Films with (101) faces: locating a target work function

The target is a work function of 4.51 eV, within 0.04 eV, among 12 films with (101) faces. Each candidate is calculated in turn with r2SCAN, using VASP.

The table lists the mean nearest-neighbour distance for each candidate, known from earlier calculations.

```json
[
  {"candidate": "KNi2Se2(101)", "crystal structure": "I4/mmm", "film": "11.1 Å", "mean nearest-neighbour distance (Å)": 2.49},
  {"candidate": "Al2Cu(101)", "crystal structure": "I4/mcm", "film": "9.4 Å", "mean nearest-neighbour distance (Å)": 2.48},
  {"candidate": "Hf2Ge(101)", "crystal structure": "I4/mcm", "film": "8.2 Å", "mean nearest-neighbour distance (Å)": 2.75},
  {"candidate": "BaCu2As2(101)", "crystal structure": "I4/mmm", "film": "11.8 Å", "mean nearest-neighbour distance (Å)": 2.57},
  {"candidate": "LaNi2As2(101)", "crystal structure": "I4/mmm", "film": "3.8 Å", "mean nearest-neighbour distance (Å)": 2.40},
  {"candidate": "TiAl(101)", "crystal structure": "P4/mmm", "film": "11.5 Å", "mean nearest-neighbour distance (Å)": 2.78},
  {"candidate": "Zr2Ir(101)", "crystal structure": "I4/mcm", "film": "8.5 Å", "mean nearest-neighbour distance (Å)": 2.66},
  {"candidate": "Ni2B(101)", "crystal structure": "I4/mcm", "film": "6.4 Å", "mean nearest-neighbour distance (Å)": 2.02},
  {"candidate": "TlNi2S2(101)", "crystal structure": "I4/mmm", "film": "3.6 Å", "mean nearest-neighbour distance (Å)": 2.32},
  {"candidate": "NiMo2(101)", "crystal structure": "I4/mcm", "film": "9.2 Å", "mean nearest-neighbour distance (Å)": 2.44},
  {"candidate": "Zr2Fe(101)", "crystal structure": "I4/mcm", "film": "6.3 Å", "mean nearest-neighbour distance (Å)": 2.51},
  {"candidate": "Zr2Ni(101)", "crystal structure": "I4/mcm", "film": "10.0 Å", "mean nearest-neighbour distance (Å)": 2.63}
]
```

For films with (101) faces, earlier results show that the work function is mostly smaller where the mean nearest-neighbour distance is larger. This rule guides which candidate comes next.

The first candidate is Hf2Ge(101), with a work function of 3.57 eV.

The value is below the target. A candidate with a smaller mean nearest-neighbour distance, TlNi2S2(101) at 2.32 Å, gives 4.64 eV.

From a linear estimate the target lies near a mean nearest-neighbour distance of 2.37 Å. Among the candidates left, LaNi2As2(101) at 2.40 Å is closest. It returns 4.49 eV.

This is the crystal the search was looking for, found after three runs.